### Searching among crystals of space group Cm for a given band gap on the k-point mesh

Which of 10 crystals of space group Cm has a band gap on the k-point mesh of 1.63 eV, within 0.07 eV? To find out, the band gap on the k-point mesh is calculated with PBE+U in VASP for one candidate at a time. Gaps under 0.1 eV are given as zero.

Values of the formation energy, known from earlier calculations, are available for all candidates and are gathered below.

| candidate | formation energy (eV/atom) |
|---|---|
| Mg3VGaO6 | -2.72 |
| Mg3FeRh8O16 | -1.58 |
| Ba3SrNi4F16 | -3.28 |
| LiV4Ag3O12 | -1.91 |
| FeAuO3 | -0.89 |
| Nb2MnO7 | -2.61 |
| Cs2VW3O12 | -2.36 |
| MnCd3FeO5 | -1.48 |
| Rb4Cr2O5 | -1.75 |
| V5Bi3O14 | -2.10 |

Earlier results for crystals of space group Cm show that those with a higher formation energy mostly have a smaller band gap on the k-point mesh. This trend guides the choice of candidates.

For FeAuO3, the first candidate, the calculation gives 0.00 eV.

With the last value too low, Mg3FeRh8O16 is taken next, as its formation energy (-1.58 eV/atom) is lower. The calculation yields 1.10 eV.

A linear estimate from the two latest results places the target near a formation energy of -1.91 eV/atom. Among the remaining candidates, LiV4Ag3O12 (-1.91 eV/atom) is closest, and its result is 1.60 eV.

This crystal is the one sought, and the search ends after three runs.